A target lattice parameter a of 4.1750 Å, with a tolerance of 0.0300 Å, is set for MgTe (wurtzite). The required share of Te replaced by S is located by calculations with HSE06 in the unnamed code. Calculations can be carried out at 0, 25, 50, 75 and 100 % and at no other settings.

At 50 %, a value of 4.3119 Å is obtained in the first run.

A second run at 100 % is needed, because the first value is too high and one run gives no direction. It yields 4.0308 Å.

A linear estimate from the last two runs places the target at about 74 %. The run is made at 75 %, the nearest available setting, and gives 4.1693 Å.

The result is close enough to 4.1750 Å, so the search is ended. In total, three runs were made.